### Searching among crystals that contain oxygen for a chosen volume per atom

Among 15 crystals that contain oxygen, I looked for one with a volume per atom of 13.43 Å³ within 0.20 Å³, calculating the volume per atom with PBE+U in VASP 6.6.1 for one candidate at a time.

The table below gives the known mean atomic mass of every candidate.

\begin{tabular}{lr}
\hline
candidate & mean atomic mass (u) \\
\hline
Sr2NiSi2O7 (P-42\_1m) & 33.5 \\
Lu2Mn3Sb3O14 (C2/m) & 50.2 \\
BaCo2Ge2O7 (Cmcm) & 42.7 \\
RbCoGe3O8 (C2) & 37.7 \\
Cs2Li3CrO4 (Ibam) & 40.3 \\
K2Co6O7 (Pnnm) & 36.3 \\
CoB2O4F (P3\_2) & 20.4 \\
GdAl3B4O12 (R32) & 23.7 \\
FeCoAs2O8 (C2) & 32.7 \\
Ca5Co3Ge4O16 (P-1) & 33.0 \\
SrLaNiO4 (Cmcm) & 49.9 \\
Cd3FeC4O12 (P-1) & 31.7 \\
TaCoO4 (I4\_1md) & 50.6 \\
Mn3CrP4O16 (Pm) & 24.9 \\
SrVB2O6 (R-3) & 25.6 \\
\hline
\end{tabular}

The choice of candidates was guided by earlier results for crystals that contain oxygen, in which a higher mean atomic mass was mostly accompanied by a larger volume per atom.

The first candidate was Mn3CrP4O16, for which I obtained a volume per atom of 11.91 Å³.

This is too low, so I turned to a crystal with a higher mean atomic mass: Cd3FeC4O12, whose mean atomic mass is 31.7 u. It gave 11.57 Å³.

With Cd3FeC4O12, the value went the wrong way, despite the rule of thumb. I conclude that the mean atomic mass is not all that counts, and I continued with the remaining candidates. With the result too low, I selected Cs2Li3CrO4, which has a higher mean atomic mass of 40.3 u. It yielded 15.72 Å³.

A linear estimate from the last two results places the target near a mean atomic mass of 35.6 u. The nearest remaining candidate is K2Co6O7, with 36.3 u, which gave 13.47 Å³.

The crystal thus meets the criterion, and the search was complete after four runs.